Using MACE with MACE-MPA-0, we change the strain along [100] under uniaxial stress for LiPN2 (I-42d) until its volume per atom lies within 0.01 Å³ of 9.48 Å³. The available settings are -1, 0, +1 and +2 %, and no others.

The run at 0 % comes first and returns 9.53 Å³.

The current result is too high. Because stretching a crystal usually gives it more volume, the step goes to -1 %. It gives 9.49 Å³.

The result is close enough to 9.48 Å³, and the search ends here.